# Which biaxial strain in the (001) plane gives SrSiO3 (cubic perovskite) the wanted density

I search for the biaxial strain in the (001) plane at which the density of SrSiO3 (cubic perovskite) comes to 5.67 g/cm³, accepting a deviation of 0.01 g/cm³. Each run is a PBEsol calculation in Quantum ESPRESSO. I can only carry out calculations at -1.5, -1, -0.5 and 0 % and at no other setting.

At 0 % I obtain 5.58 g/cm³. -0.5 % is the next setting I try, because the value is too low and stretching a crystal usually lowers its density. It yields 5.61 g/cm³. A straight line through the last two runs reaches the target at about -1.50 %. The nearest available setting is -1.5 %, which gives 5.67 g/cm³. I am now within the tolerance of the target and stop after three runs.